### Picking one of the crystals of space group R3m by its minimum optical phonon frequency

There are 10 crystals of space group R3m to choose from. The target is a minimum optical phonon frequency of 110.85 cm⁻¹, with a tolerance of 4.00 cm⁻¹. The candidates are calculated one after another with PET-OMat-S in UPET.

We begin with known values. The following table gives the bulk modulus of each candidate from earlier calculations.

```
candidate	bulk modulus (GPa)
CoCuPt2	199
Zn3Hg2Se3S2	53
ZnCdTe2	37
ZrTiVC2	165
Ga3InBSb5	47
ZnBe3SeS3	79
Si6SnPb	65
Cd4HgS5	53
Ga4In3Sb7	39
CaCdFe4O8	136
```

Among crystals of space group R3m, a higher bulk modulus mostly goes with a higher minimum optical phonon frequency. This is known from earlier results. It helps us choose the next candidate.

1. The search begins with Ga3InBSb5. Its minimum optical phonon frequency is 28.49 cm⁻¹.
2. This is too low. The next choice is ZrTiVC2, which has a higher bulk modulus of 165 GPa. Its result is 142.17 cm⁻¹.
3. A linear estimate from the last two results gives a bulk modulus of about 132 GPa. The closest remaining candidate is CaCdFe4O8, at 136 GPa. Its result is 110.87 cm⁻¹.

The result lies within the tolerance. This crystal is the answer, found after three runs.